The question here is at which biaxial strain in the (0001) plane the mean nearest-neighbour distance of GaBPN (P3m1) reaches 1.8137 Å, within 0.0020 Å. We answer it with PBE calculations in CP2K 2026.2. Only the settings 0, +1.2, +2.4 and +3.6 % can be computed, and the search is restricted to these values.

The first run, at 0 %, gives 1.7903 Å. The result so far is too low, and stretching a crystal usually moves its atoms apart. On that basis the search continues with +2.4 %, which returns 1.8085 Å. The last two points, joined by a straight line, suggest about +3.1 %. We take the nearest available setting, +3.6 %, which gives 1.8173 Å. Neither +2.4 % nor +3.6 % gives a result within the tolerance, although the target of 1.8137 Å lies between them and they are adjacent among the available settings. The closer of the two is +3.6 %, with 1.8173 Å. Drawing a straight line between their results gives an estimate of about +3.1 % for the target.